Target: a volume per atom of 22.016 Å³, within 0.300 Å³. Candidates: 8 crystals of space group Pc. Each is calculated in turn with PBEsol, using CP2K. Already known for every candidate is its mean atomic mass:

```
candidate  mean atomic mass (u)
HfTiSe4                   90.37
KH2BrCl2O                 29.70
TiSnS4                    49.14
ZrHfSe4                   97.60
HfSnS4                    70.91
Li2Ga2SO3                 29.17
ZrSnS4                    56.36
SiGeO4                    27.45
```

Guide: among crystals of space group Pc, earlier results link a higher mean atomic mass with a larger volume per atom in most cases. First candidate: ZrSnS4, with 20.920 Å³. To raise the result, the next crystal has a higher mean atomic mass: HfSnS4, 70.91 u, giving 20.637 Å³. Against the rule of thumb, the result for HfSnS4 lies further from the target. Mean atomic mass alone does not decide the outcome, and the search goes on. To raise the result, the next crystal has a higher mean atomic mass: HfTiSe4, 90.37 u, giving 22.101 Å³. This is the crystal sought, and the search stops here after three runs.